Finding the biaxial strain in the (0001) plane that gives Mg2ZnO3 (P-3m1) a chosen mean nearest-neighbour distance

The mean nearest-neighbour distance of Mg2ZnO3 (P-3m1) should come to 2.114 Å, within 0.001 Å. The question is which biaxial strain in the (0001) plane achieves this. Runs with rigid-ion Morse in LAMMPS are used to find out. The search is limited to -0.75, 0, +0.75 and +1.5 %. Runs cannot be made at any other setting.

At 0 %, the first calculation gives 2.104 Å. The value so far is too low. It is known that stretching a crystal usually moves its atoms apart. The next setting is therefore +0.75 %. It gives 2.112 Å. The last step closed part of the gap. Going further, to +1.5 %, gives 2.119 Å. Settings +0.75 % and +1.5 % are adjacent. One result lies above 2.114 Å and the other below. Neither falls within the tolerance. The search stops here. The nearest result is 2.112 Å, from +0.75 %. A straight-line estimate for the target is about +0.96 %.